Crystals of space group P3m1: locating a crystal with a chosen formation energy

This search covers 10 crystals of space group P3m1. We seek a formation energy of -0.39 eV/atom within 0.04 eV/atom. Each candidate is calculated in turn with PBE in Quantum ESPRESSO. The mean nearest-neighbour distance of the candidates, from earlier calculations, is listed below.

\begin{tabular}{lr}
\hline
candidate & mean nearest-neighbour distance (Å) \\
\hline
Ta2Nb3CN4 & 2.2270 \\
LaLuY2O6 & 2.3017 \\
MgGeN2 & 1.8928 \\
Y3Al3Ga2N8 & 1.9973 \\
MgCu3Se2S2 & 2.3303 \\
Ru2Mo2P3C & 2.3416 \\
Hf2AlCu & 2.7530 \\
Ga3SbAs2 & 2.5176 \\
In2SbP & 2.6589 \\
TaSi5C6 & 1.9171 \\
\hline
\end{tabular}

Among crystals of space group P3m1, those with a larger mean nearest-neighbour distance mostly have a higher formation energy, according to earlier results. The search uses this trend.

The search begins with In2SbP, which gives -0.12 eV/atom.

Since the value is too high, we try Ga3SbAs2. Its mean nearest-neighbour distance of 2.5176 Å is smaller. The result is -0.26 eV/atom.

The last two results suggest, by a linear estimate, a mean nearest-neighbour distance of about 2.3864 Å. Ru2Mo2P3C is closest among those left, at 2.3416 Å. It yields -0.20 eV/atom.

The result for Ru2Mo2P3C moved away from the target, against the rule of thumb. So mean nearest-neighbour distance is not all that counts. The search goes on. Since the value is too high, we try LaLuY2O6. Its mean nearest-neighbour distance of 2.3017 Å is smaller. The result is -3.46 eV/atom.

Below the target, the search moves to a larger mean nearest-neighbour distance and takes MgCu3Se2S2 (2.3303 Å). This gives -0.36 eV/atom.

This is the crystal sought. In total, five runs were made.